We want the pressure that brings the lattice parameter a of TiHgSbN (P3m1) to 4.2828 Å, allowing 0.0200 Å either way. Calculations with CHGNet 0.3.0 in the chgnet package settle this. We can only run the calculation at 0, 2, 4 and 6 GPa.

The first run, at 6 GPa, gives 4.0686 Å. With the value too low at this point, the physics helps: pressure usually shortens the lattice parameters. Following that, the next setting is 2 GPa, which gave 4.2344 Å. A straight line through the last two runs reaches the target at about 0.8 GPa. The nearest available setting is 0 GPa, which gives 4.3155 Å. The target of 4.2828 Å lies between the results for 0 GPa and 2 GPa, which are neighbouring settings, but neither is within the tolerance. The closer one is 0 GPa, with 4.3155 Å. A straight line between the two results reaches the target at about 0.8 GPa.

For reference, here are all the runs described above, in the order we made them.

```
pressure (GPa)   a (Å)
6               4.0686
2               4.2344
0               4.3155
```